The question: which of 14 crystals that contain bismuth has a formation energy of -2.20 eV/atom, within 0.09 eV/atom? The formation energy is calculated with MACE-MPA-0 in MACE, for one candidate at a time.

Each candidate's mean nearest-neighbour distance is already known from earlier work. Here they are.

```
candidate           mean nearest-neighbour distance (Å)
CuBiO3 (R-3c)                                    1.9433
Pb4Bi2O (I4/mmm)                                 2.8065
In3Au8Bi (P-6m2)                                 2.8414
Li12BiSb3 (Pm-3m)                                2.8423
CdBi2O6 (P4_2/mnm)                               2.1717
KTi2BiO6 (P4/mmm)                                2.1127
BiSbO3 (R-3)                                     2.1302
BaFe2BiP (I4mm)                                  2.5073
Si3Bi4O12 (I-43d)                                1.7661
LuYBiP (R3m)                                     2.8779
Y3BiSe2O4 (Amm2)                                 2.4645
KTi2BiO6 (Pmm2)                                  2.0046
TiAl2BiO6 (P4/mmm)                               2.0008
GaAg2BiO4 (P-3m1)                                2.1322
```

Earlier results for crystals that contain bismuth show a pattern. Those with a larger mean nearest-neighbour distance mostly have a higher formation energy. This guides our choice. BaFe2BiP comes first. Its formation energy is -0.36 eV/atom. That is too high. So we pick a crystal with a smaller mean nearest-neighbour distance: Si3Bi4O12, whose mean nearest-neighbour distance is 1.7661 Å. It gives -2.20 eV/atom. That matches -2.20 eV/atom. The search ends after two runs.